### Matching a target formation energy within a set of crystals that contain titanium

The question is which of 14 crystals that contain titanium has a formation energy of −0.4322 eV/atom, within 0.0300 eV/atom. The formation energy is calculated for one candidate at a time with optB88-vdW in CP2K 2026.2.

The mean nearest-neighbour distance values below come from earlier calculations, one for each candidate.

\begin{tabular}{lrr}
\hline
candidate & structure & mean nearest-neighbour distance (Å) \\
\hline
TiWSeS3 & P3m1 & 2.457 \\
TiTa2VC2 & Pm & 2.099 \\
TiNbAl6 & C2/m & 2.715 \\
TiMo2Se6 & P-3m1 & 2.572 \\
TiTaSi & P4/nmm & 2.606 \\
TiReMo2S8 & Imm2 & 2.409 \\
TiPtSi2 & Pmn2\_1 & 2.533 \\
TiSiGe & Fdd2 & 2.604 \\
Ti4Te3SeC2 & Amm2 & 2.372 \\
ZrHf3Ti2N6 & C2/m & 2.179 \\
HfTiSi2Ge2 & C2 & 2.660 \\
Ti3RuOs2 & P-3m1 & 2.675 \\
TiTeSe & P-6m2 & 2.711 \\
CaLa2Ti & P-3m1 & 3.339 \\
\hline
\end{tabular}

Earlier results show that, for crystals that contain titanium, those with a larger mean nearest-neighbour distance mostly have a higher formation energy. The choice of candidates follows this. First up is TiWSeS3, and its formation energy is −1.1059 eV/atom. The value is below the target. A crystal with a larger mean nearest-neighbour distance is needed, so I took TiNbAl6 (mean nearest-neighbour distance of 2.715 Å), and it gives −0.4224 eV/atom. So this is the one, and the search ends after two runs.